Target: a band gap of 0.622 eV for MoSiSn (P3_212), within 0.005 eV. Setting varied: biaxial strain in the (0001) plane. Method: HSE06@PBE in GPAW. Structure relaxation was done with PBEsol prior to the calculations listed here. The data set covers -3, -2, -1 and 0 % and no other settings.

Run 1 is at -3 %. The result is 0.670 eV.
At the end setting of the first run, the value was too high. So the search can only move one way. -2 % comes next, with a result of 0.621 eV.
This is close enough to 0.622 eV. The search is complete.
For exactly 0.622 eV, interpolation between the runs gives about -2.02 %.